**Which of the crystals that contain silicon meets a set density**

Which of 14 crystals that contain silicon has a density of 12.3 g/cm³, within 0.3 g/cm³? To answer this, PBEsol calculations in GPAW were run for one candidate at a time.

The table below gives the known mean atomic mass of every candidate.

| candidate | structure | mean atomic mass (u) |
|---|---|---|
| Si3GeC4 | Pmm2 | 25.6 |
| Co2NiPdSi3Ge | Pm | 55.0 |
| VPt7Si5Ge3 | Pm | 110.9 |
| Sr2Cu2SiGe | Pmm2 | 67.2 |
| NiRu5Si3Ge3 | Imm2 | 72.2 |
| Zn3CdSi2Ge2O12 | P1 | 35.1 |
| Si5Ge2SnC4 | Cm | 37.7 |
| TaNbMo2Si4 | Pmmm | 72.3 |
| CsSi | I4_1/acd | 80.5 |
| NbReSi2Ge2 | Cm | 80.1 |
| PtSi | P2_13 | 111.6 |
| Hf3Ni2Si3 | Cmcm | 92.1 |
| Ti3NbSi3Ge | Pm | 49.2 |
| Na4VSiF12 | R-3m | 22.2 |

The search drew on earlier results for crystals that contain silicon, in which a higher mean atomic mass mostly coincided with a higher density.

First, Ti3NbSi3Ge was calculated. Its density came out as 5.5 g/cm³. Below target, so the search moved to a higher mean atomic mass: PtSi (111.6 u) gave 12.5 g/cm³. It matched 12.3 g/cm³ within the tolerance, which identified it as the crystal looked for. The search took two runs.